Finding the biaxial strain in the (001) plane that gives Ag8SnSe6 (Pmn2_1) a chosen density

This search uses PET-MAD-S 1.6 in UPET 0.3.1 to find the biaxial strain in the (001) plane at which Ag8SnSe6 (Pmn2_1) reaches a density of 6.979 g/cm³ within 0.010 g/cm³. Only a fixed set of settings is available for the runs, namely -1.5, 0, +1.5 and +3 %.

We begin at 0 % and obtain 6.912 g/cm³.

The result so far is too low. Since stretching a crystal usually lowers its density, the next setting should lie on the side that corrects this, so we ran -1.5 %, which gave 6.983 g/cm³.

That is close enough to the target of 6.979 g/cm³, and no further runs were needed. In total the search took two runs.

To reach 6.979 g/cm³ exactly, one would need about -1.42 %, as interpolation between the runs shows.